It is to be determined at which thickness of a film with (110) faces the band gap of GaAs (zinc blende) is 2.183 eV, with a tolerance of 0.050 eV. HSE06@PBE calculations in GPAW 26.7.0 are used for this. The crystal structures had been relaxed with PBE before these calculations were made. For this question, results can be obtained at 4.1, 8.2, 12.2 and 16.3 Å only.

A first run was made at 16.3 Å, giving 1.294 eV. The first run used an extreme setting and gave too low a value. The search can therefore proceed in one direction only, and 8.2 Å is selected next. The result is 1.710 eV. The next run was made further along, at 4.1 Å, because the last step had not gone far enough. It gave 2.212 eV. As the target is reached within the tolerance, the search is stopped. Three runs were made in all.